Here we search for a mean nearest-neighbour distance of 1.936 Å, within 0.030 Å, among 10 crystals of four elements. Candidates are calculated one at a time with MACE-MPA-0 in MACE 0.3.16. The table below lists the mean atomic mass of each candidate, which is already known.

```
candidate,mean atomic mass (u)
La2ScNiO6 (P4/mmm),47.7
BeSnPb2Te4 (P2/m),131.6
CoPt5Si5Ge (Pm),103.9
Sc2AlRuO6 (I4/m),31.4
Eu3Zn6AsP5 (P31m),71.9
Zn6TeSO4 (Cm),51.3
ScFeBi2O6 (Cm),61.5
Al2In2AsP3 (Pm),56.4
FeCoNi4Pt6 (I4/mmm),126.7
Sr2NbRuO6 (I4/m),46.5
```

For crystals of four elements, a higher mean atomic mass mostly goes with a larger mean nearest-neighbour distance, according to earlier results. This helps us decide which candidate to try.

Our first run is for Eu3Zn6AsP5, which gives 2.567 Å.

The result is above the target. We therefore pick a crystal with a lower mean atomic mass, Sc2AlRuO6 (31.4 u), and get 1.938 Å.

That meets the target of 1.936 Å within the tolerance, so this is the crystal we wanted.